We seek, among 11 crystals that contain molybdenum, one with a formation energy of -1.647 eV/atom (tolerance 0.030 eV/atom). Candidates are calculated one by one with r2SCAN+D3(BJ) in GPAW. The table gives the known mean atomic mass of each candidate.

| candidate | mean atomic mass (u) |
|---|---|
| WMo3Se2S6 (Pm) | 68.5 |
| MoSeS (P-3m1) | 69.0 |
| MoO2 (Fd-3m) | 42.6 |
| MoTe2 (P2_1/m) | 117.0 |
| WMo2Se6 (Cm) | 94.4 |
| PtW2MoTe8 (Pm) | 140.0 |
| Mo4Te6SeS (Pm) | 105.0 |
| NbMoSe4 (P-3m1) | 84.1 |
| NbMoSe4 (Cm) | 84.1 |
| Ta2MoSe4S2 (P3m1) | 93.1 |
| Mo3TeSe5 (Cm) | 90.0 |

We are guided by earlier results for crystals that contain molybdenum: where the mean atomic mass is higher, the formation energy is mostly higher as well. The first candidate is NbMoSe4 (Cm). Its formation energy comes out at -0.869 eV/atom. Too high. We therefore take MoO2, whose mean atomic mass is lower (42.6 u), and obtain -1.651 eV/atom. Result: MoO2 gives -1.651 eV/atom, which meets the target. Two runs were needed in all.